Goal: among 10 films that contain tellurium, one with an electron affinity of 3.35 eV, within 0.03 eV. Candidates run one by one with LAK in VASP. Structures were relaxed beforehand with r2SCAN.

The table gives the band gap of each candidate, taken from earlier calculations.

| candidate | crystal structure | film | band gap (eV) |
|---|---|---|---|
| BeCd4Te3Se2(010) | Cm | 6.5 Å | 2.094 |
| InBiTe2(11-20) | R-3m | 9.0 Å | 0.363 |
| BaSrTe2(001) | – | 13 Å, Ba at the surface | 2.059 |
| ZnBeHgTe3(010) | Cm | 8.5 Å | 1.982 |
| Ge2BiSbTe5(010) | Cm | 12.1 Å | 0.689 |
| SrSnTe2(001) | – | 13 Å, Sn at the surface | 0.895 |
| Rb2TeCl6(111) | Fm-3m | 18.3 Å | 2.928 |
| ZnHgTeSe(11-20) | P3m1 | 8.6 Å | 1.495 |
| GeTe(11-20) | R3m | 8.4 Å | 0.764 |
| MgCd2Te2Se(010) | Cm | 9.0 Å | 2.357 |

In earlier results for films that contain tellurium, the electron affinity is mostly smaller when the band gap is larger. This is used to pick candidates. Start with Ge2BiSbTe5(010). Its electron affinity is 3.86 eV. This is too high, so a crystal with a larger band gap is taken next: ZnHgTeSe(11-20), whose band gap is 1.495 eV. It gives 4.15 eV. With ZnHgTeSe(11-20) the result moved away from the target. So band gap is not all that counts, and the search continues. To bring the result down, MgCd2Te2Se(010) was tried, having a larger band gap of 2.357 eV. It gives 3.56 eV. Linear estimate from the last two results: band gap about 2.664 eV. Closest remaining is Rb2TeCl6(111), at 2.928 eV, giving 3.36 eV. It is within tolerance, so this is the crystal sought.